Among 13 crystals of space group I4/mmm, one with a transverse speed of sound of 2.1 km/s, within 0.1 km/s, was sought. Candidates were calculated one after another with PET-OMat-S in UPET 0.3.1. Each candidate's mean atomic mass was available in advance and is tabulated here.

```
candidate   mean atomic mass (u)
ZnPb2Te2Se                   136
WMo8                         106
Mn2Ni                         56
TaAl3                         65
Sn                           119
TaNi3                         89
InCuPd2                       98
Cr2Al                         44
MnFe3Pd4                      81
Ti2NiSi6                      36
Hf5TiCr2N8                    72
LaMo2B2                       70
V3Cu2                         56
```

Earlier data on crystals of space group I4/mmm linked a higher mean atomic mass with a lower transverse speed of sound in most cases. This relation, limited to crystals of space group I4/mmm, directed the search.

Candidate 1, Cr2Al, gave a transverse speed of sound of 4.2 km/s.

The result lay above the target. The next candidate, InCuPd2, had a higher mean atomic mass (98 u) and gave 2.1 km/s.

The match was found here, after two runs.